The biaxial strain in the (11-20) plane at which Te (P3_221) reaches a target density

Calculations with PBE+D3(BJ) in VASP 6.6.1 were used to find the biaxial strain in the (11-20) plane at which Te (P3_221) has a density of 6.763 g/cm³, within 0.020 g/cm³. No setting other than -2, -1, 0, +1 and +2 % is accessible to the calculations.

At 0 %, the first calculation gave 6.614 g/cm³. So far the result is too low. It is known that stretching a crystal usually lowers its density. The search therefore moves to −2 %. There the value is 6.764 g/cm³.

This meets the tolerance. In total, the search required two runs. Between the runs, the value of 6.763 g/cm³ would be reached at roughly −1.99 %.